# Search over biaxial strain in the (110) plane for a target strain normal to the plane in HfC (rock salt)

This search looks for the biaxial strain in the (110) plane that brings the strain normal to the plane of HfC (rock salt) to 1.597 % within 0.100 %. All runs use PBE in CP2K. Only the settings -3, -1.5, +1.5 and +3 % were available for the runs.

Starting at -1.5 %, the calculation gives 0.757 %. So far the result is too low, and because a crystal that is stretched in a plane usually gets thinner across it, the search moves to -3 %. There the calculation gives 1.560 %. That result lies close enough to 1.597 %, so no further run is needed.